# Finding the biaxial strain in the (001) plane that gives AlAs (zinc blende) the minimum direct gap we want

We want the biaxial strain in the (001) plane at which the minimum direct gap of AlAs (zinc blende) reaches 2.59 eV, within 0.01 eV, and we find it with HSE06@PBE calculations in GPAW 26.7.0. The geometry comes from another method: we relax each crystal structure with PBE before computing anything else. Here the calculations cover -3, -2, -1 and 0 % and no other settings.

We begin with 0 %, which gives 2.54 eV. Starting at an end of the range, we get a value that is too low. That leaves one direction to search in. -2 % comes next and gives 2.65 eV. A straight line through our last two results says about -0.9 %. We pick -1 %, the setting nearest to it, and get 2.59 eV. Close enough: the result sits within the tolerance, so the search ends here.